To identify a crystal with a band gap of 0.64 eV (tolerance 0.10 eV) among 11 crystals that contain sodium, HSE06@PBE calculations were run in GPAW for one candidate at a time. Prior to these calculations, the structures were relaxed with PBE.

The table below lists the mean atomic mass, known in advance for each candidate.

```
candidate      structure  mean atomic mass (u)
NaBSe2              Amm2                    48
NaCl           NiAs type                    29
Na4SnO4              P-1                    31
Na2WSe4           spinel                    78
Na2ZnSe2            Ibam                    54
NaLiTa2Se6            R3                    87
Na2LiSbI6           P4/m                    94
Cs2Na2PBr           P4mm                    70
NaLiPtH4           I-4m2                    33
RbNaICl             P4mm                    68
K4Na4Si3GeAs8         C2                    50
```

For crystals that contain sodium, previous results indicated that a higher mean atomic mass was mostly accompanied by a smaller band gap. This trend was used to choose the next candidate.

A first calculation for NaCl yielded a band gap of 5.64 eV. The next candidate, Na2LiSbI6, was chosen for its higher mean atomic mass of 94 u, because the previous value was too high. It gave 0.62 eV. This crystal met the requirement, and the search ended after two runs.